# Matching a target volume per atom among crystals of space group Cmmm

Which of 12 crystals of space group Cmmm had a volume per atom of 26.58 Å³, to within 0.40 Å³, was determined by calculating one candidate at a time with PBE in VASP 6.6.1. The candidates and their known values of mean atomic mass were as follows.

```
candidate,mean atomic mass (u)
Zn2SeO,56
Fe2NiPt,91
BeAl2Ni3,40
VBiN2F2,54
La11Mn4Ga4In5,108
Ta2AlCo4Ag,92
ZrHfCr2N4,54
TaCrS2O2,55
NbTeO,79
Ho2In12Fe7Ag4,101
CoNi9Pt2,81
TaIr3O8,74
```

Earlier results for crystals of space group Cmmm had shown that those with a higher mean atomic mass mostly had a larger volume per atom. This guided the choice of candidates.

Calculation began with BeAl2Ni3, whose volume per atom came out at 11.14 Å³. The value lay below the target. La11Mn4Ga4In5, with a higher mean atomic mass of 108 u, was calculated next and gave 26.83 Å³. The search ended with La11Mn4Ga4In5, whose result of 26.83 Å³ met the target. In total, two runs were made.